Searching among crystals that contain oxygen for a wanted density

Among 15 crystals that contain oxygen, I searched for the one whose density is 3.70 g/cm³, with a tolerance of 0.20 g/cm³. I calculated the density for each candidate in turn using rev-vdW-DF2 in VASP 6.6.1. I started from the known mean atomic mass of the candidates, listed below.

```
candidate	structure	mean atomic mass (u)
Cr2TeI2O	Pmm2	84
AuGe2SbO5	P3m1	60
Sn2PbO3	P4/nmm	82
Cd2CuSn3O6	P4mm	62
SnPbCl2O2	Pc	71
Mg2CdPbO4	P4mm	54
Mg2In2Te2O3	P-3m1	65
MnPO3	C2/m	27
MgCuO2	P4/nmm	30
MnBiO3	cubic perovskite	62
LaYO3	P3m1	55
V2PbO6	C2/m	45
HfZnPb2O5	P3m1	82
ZnSnO2	Pmma	54
TiGeO3	R-3	34
```

My choice was guided by a trend in earlier results for crystals that contain oxygen: those with a higher mean atomic mass mostly also have a higher density. I started with V2PbO6, which gave 5.25 g/cm³. Because the result was too high, I looked for a lower mean atomic mass and chose MnPO3 at 27 u. I got 3.73 g/cm³. That meets the target of 3.70 g/cm³ within the tolerance, so this is the crystal I wanted, found after two runs.